The minimum direct gap of crystals that contain rubidium and the search for a match

Calculations with PBE, run in GPAW, are used here to find which of 13 crystals that contain rubidium has a minimum direct gap of 1.37 eV, within a tolerance of 0.20 eV, testing one candidate at a time. Before these calculations, each structure was relaxed with another method, PBEsol. The mean atomic mass needs no new calculation, since it is known for every candidate. Here it is.

| candidate | structure | mean atomic mass (u) |
|---|---|---|
| CsRbInAgF6 | F-43m | 55.51 |
| Rb4PdPtC4 | C2/m | 69.14 |
| Rb2S3 | Cmc2_1 | 53.42 |
| Rb2Ti2Au2PN3 | Fmm2 | 73.36 |
| RbLiF2 | C2/c | 32.60 |
| RbMnSb | P4/nmm | 87.39 |
| Rb4NiPtH4 | P4/mmm | 59.97 |
| RbLiTa2O6 | R3m | 55.03 |
| Rb2IBrO6 | Cm | 47.37 |
| RbBiS2 | R-3m | 89.64 |
| RbLiTa2O6 | R32 | 55.03 |
| RbSO2F | P2_1/m | 33.70 |
| Rb2MoO4 | C2/m | 47.27 |

Previous results for crystals that contain rubidium point to a pattern. Those with a higher mean atomic mass tend to have a smaller minimum direct gap, and this pattern steers the search.

The calculation for Rb2Ti2Au2PN3, the first candidate, gives 0.87 eV.

To bring the value up toward the target, we take Rb4PdPtC4, with a lower mean atomic mass of 69.14 u. Its result is 1.31 eV.

This result is within the tolerance, and so this crystal is the answer to the search.